The question is which of 14 crystals of space group P-3m1 reaches a density of 4.888 g/cm³ within 0.200 g/cm³. Each candidate gets its own PBE calculation in VASP 6.6.1. The candidates and their mean atomic masses, which are already known:

```
candidate  mean atomic mass (u)
Sn2C                      83.14
MgSc2C2                   27.65
Si3Ge                     39.22
Cs2HfF6                   62.03
Cs3Sb2I9                 127.45
CaAl2Ge2                  47.86
TiSn                      83.29
Ru2Ge3                    84.01
NbV2C3                    38.47
Cs2SnF6                   55.39
VWSb2                    119.58
Al5Cu                     33.08
Co2NiSn6                  98.76
Al3CuRh                   49.48
```

The choice is guided by earlier results for crystals of space group P-3m1, where a higher mean atomic mass has mostly come with a higher density.

I start with Sn2C, which gives 5.950 g/cm³. Too high, so I move to a lower mean atomic mass and pick Cs2HfF6 (62.03 u). The result is 4.954 g/cm³. So this is the one, found after two runs.